Here's the question. At what thickness of a film with (110) faces does the mean nearest-neighbour distance of Ni (fcc) reach 2.469 Å, within 0.003 Å? We answer it with MEAM calculations in LAMMPS 22 Jul 2025. We can't pick any setting we like. We can run at 3.7, 8.6, 13.5 and 18.4 Å, and only there.

We start at 3.7 Å. That gives 2.412 Å. Too low at the extreme setting. So we can drop that end and look only the other way. 8.6 Å is next. The result is 2.445 Å. Right direction, too small a step. Next is 13.5 Å. Result: 2.460 Å. Good direction. Not enough, though. We push on to 18.4 Å and get 2.468 Å. That is within the tolerance. We stop here.

This table collects the runs we just went through, in order.

| thickness (Å) | mean nearest-neighbour distance (Å) |
|---|---|
| 3.7 | 2.412 |
| 8.6 | 2.445 |
| 13.5 | 2.460 |
| 18.4 | 2.468 |